Finding a crystal with a set elastic constant C33 among crystals that contain molybdenum

We searched 11 crystals that contain molybdenum for an elastic constant C33 of 561.91 GPa within 10.00 GPa, running PET-OMat-S in UPET 0.3.1 on one candidate at a time. The formation energy of each candidate was known from earlier calculations:

```
candidate   structure  formation energy (eV/atom)
VMoC             P3m1                       -0.35
VMo4Si2Ge      I4/mcm                       -0.35
HfMoN2           P312                       -0.96
NbMo             R-3m                        0.27
Li12CrMoN8      P-4m2                       -0.78
ZrNb2MoN4        P3m1                       -0.90
TaMoN2         P4/mmm                       -0.55
Hf2WMoN4         P4mm                       -0.96
FeNiMo           P3m1                        0.21
NiMoP2          P-3m1                       -0.53
Ti3Ni2Mo       P4/mmm                       -0.31
```

For crystals that contain molybdenum, a higher formation energy had mostly come with a lower elastic constant C33 in earlier results, so the search followed that trend.

For the first candidate, HfMoN2, the elastic constant C33 came out as 626.76 GPa. To bring the value down, we picked Li12CrMoN8, with a higher formation energy of -0.78 eV/atom, and obtained 156.90 GPa. Since the result was too low, we chose ZrNb2MoN4, with a lower formation energy of -0.90 eV/atom. It gave 568.35 GPa. It met the target of 561.91 GPa, so no further crystals were examined.